Target volume per atom within a set of crystals that contain oxygen

The task is to find, among 15 crystals that contain oxygen, one with a volume per atom of 8.99 Å³ within 0.40 Å³. The volume per atom is calculated with LDA in CP2K 2026.2, candidate by candidate. Known mean atomic masses of the candidates:

```
candidate,mean atomic mass (u)
ScGaO3 (Cm),32.5
CdSn5O6 (P4mm),66.8
InCuSn2O6 (Amm2),51.2
LaSO (Cmce),62.3
TiO2 (P4_2/nmc),26.6
ZnCdSnO4 (Imma),51.5
MgO2 (R-3m),18.8
KAgO (I4/mmm),54.3
Ge2CO6 (C2),28.1
CdCu5O6 (Cm),43.8
B6O (R-3m),11.6
Mg3PbO4 (I4mm),43.0
AlGaCu2O4 (P2/m),36.0
AlGa3O6 (R3),33.2
AlInO3 (P6_3/mmc),38.0
```

The choice is guided by earlier results for crystals that contain oxygen: there, a higher mean atomic mass mostly means a larger volume per atom.

We start with ZnCdSnO4. Its volume per atom comes out as 12.46 Å³.

This is too high, so next is a crystal with a lower mean atomic mass: AlInO3, with 38.0 u. It gives 10.70 Å³.

A straight line through the last two results puts the target at a mean atomic mass of about 24.9 u. Of the remaining candidates, TiO2 comes nearest (26.6 u) and gives 9.30 Å³.

With the target, 8.99 Å³, met, this is the crystal sought. The search ends after three runs.